Among 13 crystals of four elements, the one with a formation energy of −1.84 eV/atom, within 0.10 eV/atom, is sought. The formation energy is calculated for one candidate at a time with PBEsol in VASP. Values of mean nearest-neighbour distance from earlier calculations are given below for all candidates.

\begin{tabular}{lrr}
\hline
candidate & structure & mean nearest-neighbour distance (Å) \\
\hline
Li2Zn2PN & R3m & 2.1732 \\
Bi4P4TeS5 & P2/m & 2.5014 \\
VGaPb2O6 & Pmm2 & 1.9215 \\
Sr2TaAlO6 & P4/mmm & 2.0796 \\
AlGaIn2O4 & P-31m & 2.0237 \\
BePb4SeS4 & Cm & 2.4998 \\
MnFeCo3Ni3 & Pmm2 & 2.4398 \\
TiAlCoRh & P4mm & 2.5323 \\
Ba2TaAlO6 & Fm-3m & 2.1455 \\
Nb3CrC2N2 & Cm & 2.1190 \\
HfNbRu2Mo4 & P4/mmm & 2.7162 \\
Mn2CoNiSi2 & P-3m1 & 2.3325 \\
Co2Pd3Pt2Si & Pm & 2.5550 \\
\hline
\end{tabular}

Candidates were chosen with reference to earlier results for crystals of four elements, which show that a larger mean nearest-neighbour distance mostly goes with a higher formation energy. For TiAlCoRh, the first candidate, the formation energy is calculated to be −0.75 eV/atom. As the value exceeds the target, a candidate with a smaller mean nearest-neighbour distance is chosen, namely Li2Zn2PN (2.1732 Å), which yields −0.35 eV/atom. Contrary to the expected trend, the value for Li2Zn2PN lies further from the target. This shows that the mean nearest-neighbour distance is not the only relevant factor, and further candidates are calculated. As the value exceeds the target, a candidate with a smaller mean nearest-neighbour distance is chosen, namely VGaPb2O6 (1.9215 Å), which yields −1.83 eV/atom. As this value lies within the tolerance of the target, the search among the crystals was concluded with this candidate.